Finding the strain along [0001] under uniaxial stress that gives Zn2GeSnO6 (R3) a target mean nearest-neighbour distance

Which strain along [0001] under uniaxial stress brings the mean nearest-neighbour distance of Zn2GeSnO6 (R3) to 1.958 Å, within 0.001 Å? The answer is sought with MACE-MPA-0+D3(BJ) in MACE. Calculations are available only at the following settings: -1.5, 0, +1.5 and +3 %.

At 0 %, the result is 1.953 Å. The value so far is too low. Since stretching a crystal usually moves its atoms apart, the next run moves to +1.5 %, which gives 1.957 Å. This lies within the tolerance of the target, so the search ends after two runs.